Using MACE-MPA-0 in MACE, we searched for the pressure giving a volume per atom of 31.14 Å³ for GeSb2Te4 (I-4m2), to within 0.07 Å³. Runs were possible only at 0, 0.5, 1, 1.5 and 2 GPa.

At 0 GPa, the first result was 32.09 Å³. Because pressure lowers the volume per atom, and the value so far was too high, we moved to 0.5 GPa. It gave 31.69 Å³. Following a straight line through the previous two runs to about 1.19 GPa, we ran at the nearest setting, 1 GPa, and obtained 31.31 Å³.

Moving further in the same direction, we ran at 2 GPa and obtained 30.64 Å³. The target lay between the results at 1 GPa and 2 GPa, so the next run was at 1.5 GPa, between them. It gave 30.96 Å³. Between the neighbouring settings 1 GPa and 1.5 GPa the result passed the target of 31.14 Å³, but both values were outside the tolerance. We therefore recorded 1 GPa, whose value of 31.31 Å³ was closest, and noted that a straight line between the two results reached the target at about 1.24 GPa.